Among 12 crystals of space group R-3m, the workflow searches for one with a mean nearest-neighbour distance of 2.47 Å within 0.02 Å. The mean nearest-neighbour distance is obtained from PBE calculations in VASP 6.6.1, one candidate at a time.

Each candidate's mean atomic mass is already known. The table below lists these values.

```
candidate   mean atomic mass (u)
KYO2                          40
Sr4Se3S                       77
KLuS2                         70
Al5In2                        52
BaCdCl2F2                     60
ScAl4Ga3N8                    30
Ga2Ag                         82
RhRu3                        102
Ta3Sb2                       157
Nb2Ru3                        98
CoPdRu2Si8                    49
In2SeN                        81
```

Earlier results for crystals of space group R-3m show that those with a higher mean atomic mass mostly have a larger mean nearest-neighbour distance. The next candidate is chosen with this in mind.

1. The search begins with Sr4Se3S, which gives 3.11 Å.
2. The last result exceeds the target, so ScAl4Ga3N8 is calculated next, with a lower mean atomic mass of 30 u. It gives 2.07 Å.
3. The last two results, joined by a straight line, meet the target at a mean atomic mass of about 48 u. Of the remaining crystals, CoPdRu2Si8 (49 u) is closest. It gives 2.39 Å.
4. By a straight line through the two latest results, the target lies near a mean atomic mass of 54 u. So next is Al5In2, at 52 u: 2.89 Å.

With the results at hand and the rule that steered the search, a suitable crystal would have a mean atomic mass somewhere between 49 u and 52 u. Among the candidates not yet tried, none lies in that range, and the search is closed after four runs. For reference, the closest value found was 2.39 Å, obtained for CoPdRu2Si8.